The task is to find the pressure at which TaNbV2Si4 (Pmmm) has a lattice parameter c of 7.485 Å, within 0.004 Å. The runs use PBEsol in VASP 6.6.1. Only the following settings are available: 0, 4, 8 and 12 GPa.

The search begins at 0 GPa, with a result of 7.564 Å. Because pressure usually shortens the lattice parameters and the current value is too high, the next setting to try is 8 GPa. This yields 7.508 Å.

By a linear estimate the target lies near 11.3 GPa. The nearest setting available is 12 GPa. Result: 7.485 Å. The result is close enough to the target 7.485 Å. No further run is needed.